# Locating a desired electron affinity among films that contain caesium

To find a crystal with an electron affinity of 2.039 eV (tolerance 0.200 eV) among 11 films that contain caesium, we calculated candidates individually with LDA in GPAW 26.7.0. Values of the band gap from earlier calculations are available for all candidates and are collected in the table below.

```
candidate         crystal structure                     film  band gap (eV)
Cs2ICl(10-10)                  R-3m                   10.1 Å          3.090
CsTl2Cl3(110)                     –   8 Å, Tl at the surface          2.141
CsLiGeCl6(111)                    –  11 Å, Li at the surface          1.738
Cs2SnCl6(111)                 Fm-3m                    5.8 Å          2.815
Cs2GeCl6(111)                 Fm-3m                   22.8 Å          1.937
Cs2TeCl6(111)                 Fm-3m                   11.6 Å          2.428
CsAgGeCl6(111)                    –  11 Å, Ag at the surface          1.385
CsICl2(11-20)                  R-3m                   12.0 Å          2.022
CsPbBr3(100)                 I4/mcm                   15.9 Å          1.942
CsSc3Au2Te6(110)               C2/m                    4.0 Å          0.767
Cs2ZrF6(10-10)                P-3m1                   10.7 Å          6.844
```

The choice of the next candidate was based on earlier results for films that contain caesium, in which a larger band gap mostly accompanies a smaller electron affinity. We began with Cs2ZrF6(10-10), whose electron affinity comes out as 0.772 eV. The result falls short of the target. Moving to a smaller band gap, we calculated Cs2ICl(10-10) (3.090 eV) and obtained 1.922 eV. With this result within the tolerance, the crystal meets the target of 2.039 eV, and no further candidates were examined.